# Tuning the density of WMoSe4 (P-6m2) by biaxial strain in the (0001) plane

Which biaxial strain in the (0001) plane gives WMoSe4 (P-6m2) a density of 7.662 g/cm³, within 0.040 g/cm³? Runs with PET-MAD-S 1.6+D3(BJ) in UPET settle it. Calculations can be done at -1.5, 0, +1.5 and +3 % and at no other setting.

Starting at −1.5 % gives 8.140 g/cm³. The value so far is too high. Since stretching a crystal usually lowers its density, the next setting is +1.5 %. It gives 7.744 g/cm³. The last step moved toward the target but fell short. A run further on, at +3 %, gives 7.557 g/cm³. The search ends without a match. The target of 7.662 g/cm³ falls between the results for +1.5 % and +3 %, which are adjacent settings, and both miss the tolerance. +1.5 % comes closest at 7.744 g/cm³. Linear interpolation puts the target near +2.2 %.